At which biaxial strain in the (0001) plane does the mean nearest-neighbour distance of ZrO (P-62m) reach 2.196 Å, within 0.001 Å? We answer this with r2SCAN calculations in VASP. We can only run the calculation at 0, +0.5, +1 and +1.5 %. No other settings are available.

At 0 %, the first run gives 2.185 Å. From physics we know that stretching a crystal usually moves its atoms apart. The current value is too low, so we move to +1 %. The result is 2.195 Å. This is close enough to 2.196 Å. The search ends after two runs.